For InP (zinc blende), the share of In replaced by Ga is varied until the band gap lies within 0.050 eV of 1.687 eV. The band gap at each setting is calculated with GLLB-SC in GPAW 26.7.0. Lattice parameters and atomic positions were fixed at the values from a PBEsol relaxation. Runs are available only at 0, 25, 50, 75 and 100 %.

At 100 %, the starting point, the result is 2.516 eV. With the first run at an end of the range and its result too high, the remaining candidates lie on one side. 50 % is run next and gives 1.838 eV. The last step went the right way but not far enough, so the next run is at 0 %. It gives 1.458 eV. A linear estimate from the last two runs puts the target near 30 %. The closest setting available is 25 %, and it yields 1.700 eV. The search is complete after four runs, since this value is within the tolerance.

The following table gives every run in the sequence in which it was carried out.

```
share replaced (%)  band gap (eV)
100                         2.516
50                          1.838
0                           1.458
25                          1.700
```